The question is at which biaxial strain in the (0001) plane the in-plane stress of ZrHf2Se6 (P-3m1) reaches 2.95 GPa, within 0.30 GPa. I answer it with PET-OMat-S+D3(BJ) calculations in UPET 0.3.1. For this check, calculations are possible at -2.4, -1.2, +1.2 and +2.4 % only, and I cannot add intermediate settings.

The first run, at −2.4 %, gives −3.31 GPa.

The value so far is too low. Since more stretching needs more tensile stress, I moved to +1.2 %, which gave 1.60 GPa.

From the last two runs, a linear estimate points to about +2.2 %, so I chose +2.4 % as the nearest available setting. It gives 3.04 GPa.

This is close enough to the target of 2.95 GPa, and the search ends after three runs.